Which biaxial strain in the (0001) plane yields a minimum optical phonon frequency of 92 cm⁻¹ (within 1 cm⁻¹) for ZnSiO3 (R32)? We answer with PBEsol calculations in VASP 6.6.1. Runs are possible at -1.5, -1, -0.5 and 0 %, and at no other setting.

We begin with 0 %. The result is 87 cm⁻¹. The first run uses the extreme setting and gives a value that is too low. Only settings on one side remain, so the search moves to -0.5 %, which gives 91 cm⁻¹. With this run the target 92 cm⁻¹ is met within the tolerance. The search is complete after two runs.